In this exercise I search 14 crystals that contain phosphorus for a volume per atom of 21.067 Å³, within 0.500 Å³, calculating one candidate at a time with revPBE+D3(BJ) in CP2K. I list the known mean atomic mass for each candidate here.

```
candidate      structure  mean atomic mass (u)
GaB3P4             P-43m                 28.26
Al3Ga2As3P2         Imm2                 50.71
AlB2P2N             Imm2                 20.76
GaIn2Sb2P             Cm                 95.64
GaInP2                Cm                 61.62
Ag5PS4I2            Amm2                 79.36
AlGa6P7              R3m                 47.30
AlB6P7               R3m                 22.05
Ca4SbPO             I4mm                 47.01
GaInP2             P-4m2                 61.62
Al3AsP2             P3m1                 36.30
Ca12Bi2Sb3PO3       Fmm2                 63.96
GaB3PN3             Pmm2                 21.89
Al2BiP              R-3m                 73.48
```

I choose the candidates using a trend from earlier results: among crystals that contain phosphorus, the volume per atom is mostly larger where the mean atomic mass is higher.

I begin the search with GaIn2Sb2P and obtain 29.189 Å³.

Since the value is too high, I move to GaInP2 (Cm), whose mean atomic mass is lower at 61.62 u. The result is 22.546 Å³.

I draw a straight line through the last two points and read off a mean atomic mass of about 54.05 u. Among those left, Al3Ga2As3P2 (50.71 u) is nearest, and I get 21.339 Å³.

The result for Al3Ga2As3P2 is 21.339 Å³, which meets the target. I stop here after three runs.